The question was which of 12 crystals that contain chlorine has a band gap of 4.9 eV, within 0.1 eV. We calculated the band gap for one candidate at a time with PBE in GPAW 26.7.0. Values of mean nearest-neighbour distance for all candidates were available from earlier calculations:

```
candidate           mean nearest-neighbour distance (Å)
Na3I2Cl (P-3m1)                                   3.095
KCl (CsCl type)                                   3.306
CsBa2PCl2 (P-6m2)                                 3.334
AuTe2Cl (Cmcm)                                    2.847
ScBe2N2Cl (P-6m2)                                 1.951
RbK2SbCl6 (Fm-3m)                                 2.979
CsPbI2Cl (Pmmm)                                   3.282
CoNiCl2F2 (Cmmm)                                  2.182
Cs2GaAgCl6 (P-3m1)                                2.708
Mn2BiCl (P-6m2)                                   2.841
Hg2BiCl (R3m)                                     2.887
CuAuCl2 (P3m1)                                    2.318
```

Earlier results for crystals that contain chlorine showed that those with a larger mean nearest-neighbour distance mostly have a larger band gap. This guided the choice of candidates. For AuTe2Cl, the first candidate, the result was 0.0 eV. Too low. The next candidate, KCl, had a larger mean nearest-neighbour distance of 3.306 Å and came out at 4.9 eV. This crystal met 4.9 eV, which ended the search after two runs.